Finding the pressure that gives LiAlSi (half-Heusler) a chosen mean nearest-neighbour distance

We want to find the pressure at which LiAlSi (half-Heusler) has a mean nearest-neighbour distance of 2.5339 Å, give or take 0.0050 Å. To find it, we run rSCAN calculations in GPAW. The available settings are limited to 0, 2.5, 5, 7.5 and 10 GPa.

At 0 GPa, the first calculation yields 2.5617 Å. Our current value is too high, and pressure usually brings the atoms closer together. The search therefore moves to 2.5 GPa, which gives 2.5322 Å. This is close enough to the target, and no further runs are needed. By interpolation between the runs, the setting for exactly 2.5339 Å is close to 2.36 GPa.